To find out which share of Zr replaced by Ti gives ZrH2 (I4/mmm) an elastic constant C33 of 154.3 GPa, within 0.9 GPa, we carry out a series of PBEsol calculations in Quantum ESPRESSO 7.5. Calculations are available only at the following settings: 0, 25, 75 and 100 %.

At 25 %, the first run gives 157.7 GPa.

The value is above the target, but a single run does not show the direction, so we try 100 % next and obtain 172.7 GPa.

Following a straight line through the previous two results leads to about 8 %, so the next run is at 0 %. It gives 154.4 GPa.

That is close enough to the target of 154.3 GPa, and the search stops.